### Which biaxial strain in the (001) plane gives W2MoO9 (Cmmm) the wanted mean nearest-neighbour distance

Goal: find the biaxial strain in the (001) plane at which the mean nearest-neighbour distance of W2MoO9 (Cmmm) reaches 1.8792 Å, within 0.0010 Å. Calculations with PBEsol in VASP are used to answer this. Available settings for the runs: -2.25, -1.5, -0.75 and 0 %, and no others.

The search starts at 0 %, which gives 1.9006 Å. Because stretching a crystal usually moves its atoms apart, a value that is too high means stepping toward -1.5 %. Result: 1.8862 Å. Fitting a straight line to the last pair of runs points to about -2.23 %. At -2.25 %, the nearest setting on offer, the result is 1.8789 Å. This meets the tolerance. Search finished.